My goal was a minimum direct gap of 2.702 eV for PbTiO3 (Amm2), within 0.008 eV, by adjusting the biaxial strain in the (001) plane. I did the calculations in Quantum ESPRESSO at the PBE level. I can't choose the setting freely. The runs can be done at -2, -1, 0, +1 and +2 % and at no other values.

Starting at −2 %, I got a value of 2.755 eV. The value from my first run was too high, and that run had used the last setting available in that direction. That left one side only, so I tried −1 % and got 2.701 eV. Close enough to the target, so I stopped here. From an interpolation between the runs, I'd put the point of exactly 2.702 eV at roughly −1.02 %.